Among 14 crystals of three elements, one with a transverse speed of sound of 2.41 km/s within 0.09 km/s is searched for. Each candidate is calculated in turn with AM05 using VASP 6.6.1. The candidates are listed with their known mean atomic mass.

```
candidate	structure	mean atomic mass (u)
B2SbAs	P-4m2	54.6
La3ZrO	Pm-3m	104.8
NaHO	P2_1/m	13.3
InAlN2	P-4m2	42.5
Mg2SeS	P-4m2	39.9
Sr2SiO4	I4/mmm	38.2
Zn2SeS	P-4m2	60.4
LiPd2Si	Heusler	62.0
Zn2NiCu	Pmmm	63.2
La3SnO	Pm-3m	110.3
KAg2Sb	Heusler	94.1
Be4Te3O	P-43m	54.4
Zn3CdTe4	P-43m	102.4
BaTiO3	cubic perovskite	46.6
```

Earlier results for crystals of three elements show that those with a higher mean atomic mass mostly have a lower transverse speed of sound. This is used to guide the choice of candidates. First, InAlN2 is calculated. Its transverse speed of sound is 3.79 km/s. Since the value is too high, KAg2Sb is calculated next for its higher mean atomic mass of 94.1 u. The result is 1.19 km/s. A straight line through the last two points meets the target at a mean atomic mass of about 69.9 u. The nearest remaining crystal is Zn2NiCu (63.2 u), which gives 2.38 km/s. This crystal is therefore the one that was sought, and the search ends.